A crystal with the wanted maximum zone-centre phonon frequency without LO shift among crystals that contain tin

Which of 12 crystals that contain tin has a maximum zone-centre phonon frequency without LO shift of 495.82 cm⁻¹, within 20.00 cm⁻¹? We calculate the maximum zone-centre phonon frequency without LO shift for one candidate at a time, with GFN1-xTB in tblite.

Earlier calculations give the following mean nearest-neighbour distance for the candidates:

```
candidate  structure  mean nearest-neighbour distance (Å)
Si3SnC4        P-43m                                 1.94
Si2Ge3Sn3       Pmm2                                 2.54
SiGe4Sn3        P3m1                                 2.52
SnC7            P3m1                                 1.62
GeSn9            R3m                                 2.75
Si5Ge6Sn        Pmm2                                 2.46
Si6GeSn          R3m                                 2.44
SiGeSn2         P3m1                                 2.58
SiGe3Sn6         R3m                                 2.63
Si5Sn2C           Pm                                 2.22
Si4SnC5          R3m                                 1.93
Si3Sn5         P-43m                                 2.64
```

In earlier results for crystals that contain tin, the maximum zone-centre phonon frequency without LO shift is mostly lower where the mean nearest-neighbour distance is larger. This is used to pick candidates.

Starting with SiGeSn2, we obtain a maximum zone-centre phonon frequency without LO shift of 353.51 cm⁻¹. The value falls short, so we choose a smaller mean nearest-neighbour distance. Si6GeSn, with 2.44 Å, gives 452.98 cm⁻¹. Since the value is too low, we pick Si5Sn2C, whose mean nearest-neighbour distance is smaller at 2.22 Å. The result is 653.41 cm⁻¹. With all three runs done, the search has not reached its target of 495.82 cm⁻¹. The mean nearest-neighbour distance sought should fall between 2.22 Å and 2.44 Å, as the results and the search rule indicate, but the untried candidates all lie outside that range. The closest value, 452.98 cm⁻¹, belongs to Si6GeSn.